Finding the strain along [11-20] under uniaxial stress at which ZnCd3Se4 (P3m1) reaches a target volume per atom

The aim of this search is to find the strain along [11-20] under uniaxial stress at which the volume per atom of ZnCd3Se4 (P3m1) reaches 26.872 Å³, within 0.030 Å³. Each setting is checked by a calculation with Stillinger-Weber in LAMMPS. Calculations are limited to a fixed set of settings, namely 0, +1.5, +3 and +4.5 %.

A first calculation at 0 % yields 26.320 Å³. The latest result is too low. The next setting is taken from the side indicated by the fact that stretching a crystal usually gives it more volume, so the search proceeds to +3 %, where the value is 26.686 Å³. A linear estimate based on the last two runs gives about +4.5 %, and the run at the nearest available setting, +4.5 %, results in 26.862 Å³. This meets the target within the allowed tolerance, and the search ends with three runs in total.